To identify which of 11 crystals of four elements has a mean nearest-neighbour distance of 2.318 Å, within 0.030 Å, candidates are calculated singly with PBE in VASP 6.6.1. The mean atomic mass of each candidate is already known and is listed below.

| candidate | mean atomic mass (u) |
|---|---|
| GaFe2NiN (P4/mmm) | 51 |
| ScGa2InN4 (Pmmm) | 44 |
| YScIn2N4 (Pmm2) | 52 |
| Ag2Hg2BrCl3 (Pmm2) | 100 |
| MgCu2GeTe4 (I-4) | 92 |
| K2Au8GeSn3 (Fmm2) | 149 |
| InGaZnO4 (Imma) | 45 |
| CdOs4PbB4 (Cmmm) | 112 |
| Au2P3TeI2 (Pm) | 109 |
| CaCdSn6S8 (P-42m) | 70 |
| YScSi2O7 (C2) | 27 |

As a guide, earlier data on crystals of four elements show that the mean nearest-neighbour distance is mostly larger for those whose mean atomic mass is higher.

First, CaCdSn6S8 is calculated. Its mean nearest-neighbour distance is 2.733 Å. Too high. Moving to a lower mean atomic mass, the next candidate is YScSi2O7 (27 u), with a result of 1.741 Å. The linear estimate from the last two results is a mean atomic mass of about 52 u. YScIn2N4, with 52 u, is the nearest remaining candidate. Its result is 2.319 Å. The search ends here, since this crystal meets the target within the tolerance.